In this exercise we search among 10 crystals that contain aluminium for one whose formation energy is −0.625 eV/atom within 0.030 eV/atom. Each candidate is calculated in turn with PET-OMAD-S in UPET.

We start from what earlier calculations have already established, namely the mean nearest-neighbour distance of each candidate, given in the table that follows.

| candidate | structure | mean nearest-neighbour distance (Å) |
|---|---|---|
| Ga3AlN4 | Cm | 1.92 |
| TiTa2Al8W | Imm2 | 2.70 |
| AlInCdSe4 | I-4 | 2.47 |
| YAlGa2N4 | P2/m | 2.12 |
| AlMoB | Cmcm | 2.15 |
| Al5InSb5As | Cm | 2.61 |
| Sc2AlN3 | I4/mmm | 2.09 |
| TiTaAl6 | C2/m | 2.69 |
| Al2GaP2N | I-4m2 | 2.15 |
| AlIn4BN6 | P3m1 | 1.95 |

The search is guided by a trend seen in earlier results for crystals that contain aluminium. In these, the ones with a larger mean nearest-neighbour distance mostly have a higher formation energy as well.

We start with Ga3AlN4, for which the calculation gives −0.830 eV/atom. We are below the target and therefore move to a larger mean nearest-neighbour distance. For Sc2AlN3, at 2.09 Å, we find −1.751 eV/atom. The result for Sc2AlN3 moved away from the target, against the rule of thumb, so the mean nearest-neighbour distance is not all that counts. We continue the search. Since the result is too low, we choose TiTa2Al8W, whose mean nearest-neighbour distance of 2.70 Å is larger. The calculation gives −0.224 eV/atom. Since the result is too high, we choose Al5InSb5As, whose mean nearest-neighbour distance of 2.61 Å is smaller. The calculation gives −0.144 eV/atom. This time the rule of thumb fails: Al5InSb5As lies further from the target than before, so the mean nearest-neighbour distance cannot be all that counts. The search continues. We are above the target and therefore move to a smaller mean nearest-neighbour distance. For Al2GaP2N, at 2.15 Å, we find −0.605 eV/atom. We have therefore found the crystal we were looking for, after five runs in total.